Setting the transverse strain of CoCu2Pt2 (R3m) by adjusting the strain along [11-20] under uniaxial stress

The aim is to find the strain along [11-20] under uniaxial stress giving CoCu2Pt2 (R3m) a transverse strain of -0.44 %, accurate to 0.09 %. Each run is a PET-OMat-S calculation in UPET. Any answer must be taken from the settings that can actually be run, which are -3, -1.5, +1.5 and +3 %.

The first run, at +3 %, gives -0.92 %. The value so far is too low. Since a crystal that is stretched in one direction usually shrinks across it, the next run moves to +1.5 %, which gives -0.46 %. The result lies within the tolerance, which ends the search after two runs.